This example asks at which pressure the change in volume per atom of SrYIr4C4 (F222) equals -4.222 %, to within 0.200 %. We answer it by calculations in UPET with PET-MAD-S 1.6. Calculations are available only at the following settings: 2, 4, 6 and 8 GPa.

The search begins at 2 GPa, where the result is -1.115 %. Since the first run already sat at one end of the range of settings and its value was too high, the remaining candidates all lie on one side of it. Of these, 6 GPa comes next, and it gives -3.264 %. Taking the last two runs and joining them with a straight line, we expect the target at roughly 7.8 GPa. The closest available setting, 8 GPa, gives -4.334 %. The result lies within the tolerance, so no further runs are needed.